The target is a minimum direct gap of 3.95 eV for GeO2 (rutile), with a tolerance of 0.02 eV. The thickness of a film with (100) faces is varied, and each setting is calculated with HSE06@PBE in GPAW 26.7.0. Before these calculations, the structures had been relaxed with PBEsol. Only the values 6.6, 8.9, 11.1 and 13.3 Å can be sampled in the calculations.

A first run at 13.3 Å yields 3.73 eV. Run one used the outermost setting, and the value came out too low. The remaining settings are all on one side. The search moved to 8.9 Å. This run gave 3.95 eV. This value is close enough to the target. The search is complete after two runs.